Which of 12 crystals that contain aluminium has a formation energy of -1.349 eV/atom, within 0.020 eV/atom? We calculate the formation energy one candidate at a time with PET-OMat-S in UPET.

We already have the mean nearest-neighbour distance for all candidates from earlier calculations. Here they are:

```
candidate        structure  mean nearest-neighbour distance (Å)
Al2Co         antifluorite                                2.450
BaAl3Cu               I4mm                                2.758
AlGaCu2Se4             I-4                                2.436
AlGaIn4Sb6            P3m1                                2.782
AlGa4In7As12            P1                                2.547
AlSb5P6                 Pm                                2.574
YScAl3N5                Cm                                2.074
Ti3Al6Ni2W            P2/m                                2.566
Al4Co3Ni             Im-3m                                2.479
Al4Co                 I4/m                                2.660
AlGa4In3Sb8             Pm                                2.723
Al5AsP4                R3m                                2.392
```

To pick the next candidate, it helps that in earlier results for crystals that contain aluminium, those with a larger mean nearest-neighbour distance mostly had a higher formation energy. The first candidate is AlGaIn4Sb6, and its formation energy comes out as -0.107 eV/atom. Being too high, this points towards a smaller mean nearest-neighbour distance. The candidate YScAl3N5, with a mean nearest-neighbour distance of 2.074 Å, gives -1.345 eV/atom. So this is the one, and no further candidates need checking.